The aim was to identify, among 13 crystals of three elements, a crystal whose volume per atom equals 17.9 Å³ to within 0.7 Å³. Calculations at the PET-OMAD-S level were run with UPET for one candidate at a time.

The mean atomic mass was available for every candidate in advance and is tabulated below.

```
candidate  structure  mean atomic mass (u)
Hf6CN5          C2/m                    96
Tl2BrCl       P4/mmm                   131
Hf2CN           R-3m                    96
ZrPd4Si          P-6                    91
AuPtSn2        P-3m1                   157
BiVO4       I4_1/amd                    54
SnPb3O8         Immm                    72
Ge9Sn4Pb3       P3m1                   109
Nb5MoN6         Amm2                    54
Rb3VO8         I-42m                    36
MgPbAs2         P3m1                    95
La6MgZn       P4/mmm                   115
PtRhPb4         I422                   188
```

Earlier results for crystals of three elements show that those with a higher mean atomic mass mostly have a larger volume per atom. This is used to guide the choice of candidates.

The search was started with ZrPd4Si. Its volume per atom was found to be 15.2 Å³. Since the last result was too low, a candidate with a higher mean atomic mass was taken. For Ge9Sn4Pb3 (109 u), 28.9 Å³ was obtained. Drawing a straight line through the previous two results pointed to a mean atomic mass of about 95 u. Among those left, MgPbAs2 (95 u) was closest. Its result was 28.9 Å³. The search was ended without a match. From the results obtained so far and the rule by which the search was guided, the mean atomic mass of the wanted crystal is expected to lie between 91 u and 95 u, but none of the untried candidates falls in that interval. The closest result was obtained for ZrPd4Si, with 15.2 Å³.